# A search over biaxial strain in the (001) plane for the wanted density of SiGe4 (Imma)

Which biaxial strain in the (001) plane brings the density of SiGe4 (Imma) to 4.70 g/cm³? We accept anything within 0.02 g/cm³. To find out, we run PBEsol in VASP. The catch is that runs exist for -3, -1.5, 0, +1.5 and +3 % and for nothing in between.

The search begins at 0 %, which gives 4.77 g/cm³. The value came out too high. What we know is that stretching a crystal usually lowers its density. So +1.5 % is the sensible next step. It gives 4.69 g/cm³. This is close enough to 4.70 g/cm³. We are done, after two runs. An interpolation between the runs puts exactly 4.70 g/cm³ at roughly +1.31 %.